Among 9 crystals that contain indium we look for a crystal whose band gap is 0.9 eV to within 0.1 eV. Each candidate is calculated separately with PBE+D3(BJ), using GPAW 26.7.0. The crystal structures were relaxed beforehand with PBE.

Known mean atomic masses of the candidates:

```
candidate     structure  mean atomic mass (u)
Al2In3As2P3          Cm                 64.12
Al2Ga3InN6           Cm                 38.50
In2SbP               Cm                 95.59
Cs2InBiBr5Cl       I4mm                102.46
GaInO3              R-3                 46.51
Na2In3Pb3          Pmmm                126.50
In8SbP7              Cm                 78.57
AlInO3               R3                 37.96
GaInAs2              Cm                 83.60
```

For crystals that contain indium, earlier results suggest that a higher mean atomic mass usually comes with a smaller band gap, so the choice follows that trend. The first candidate is In2SbP. Its band gap comes out as 0.0 eV. The result is below the target. The next candidate should have a lower mean atomic mass, and Al2In3As2P3 (mean atomic mass 64.12 u) gives 0.8 eV. Its result lies within the tolerance, so this is the crystal that was looked for.